We search for the strain along [001] under uniaxial stress that brings the mean nearest-neighbour distance of CuAuSn2 (C2/m) to 2.6872 Å, within 0.0020 Å, using PBE calculations in VASP. Calculations are available only at -3, -2, -1 and 0 %.

The first run, at 0 %, gives 2.7257 Å. The result so far is too high. The search continues on the side indicated by the fact that stretching a crystal usually moves its atoms apart, with −1 % giving 2.7127 Å. A straight line through the last two runs reaches the target at about −3.0 %. The nearest available setting, −3 %, gives 2.6873 Å. The target of 2.6872 Å is reached at −3 %, with 2.6873 Å, after three runs.